The question here is at which strain along [010] under uniaxial stress the Fermi velocity of Ga (Cmce) reaches 7.421 ×10⁵ m/s, within 0.008 ×10⁵ m/s. Calculations with PBEsol in FLEUR answer it. Since the calculations can only be done at -2.4, -1.6, -0.8 and 0 %, the question really comes down to which of these settings gets closest.

The first run, at 0 %, gives 7.620 ×10⁵ m/s. Starting at an extreme setting has a useful consequence here: the value was too high, so every remaining candidate lies on the same side. The next run used -0.8 % and returned 7.511 ×10⁵ m/s. Drawing a straight line through the last two results puts the target at roughly -1.46 %. The closest setting I could use is -1.6 %, and it gives 7.422 ×10⁵ m/s. Since this is within the tolerance, the search is finished, with three runs in total.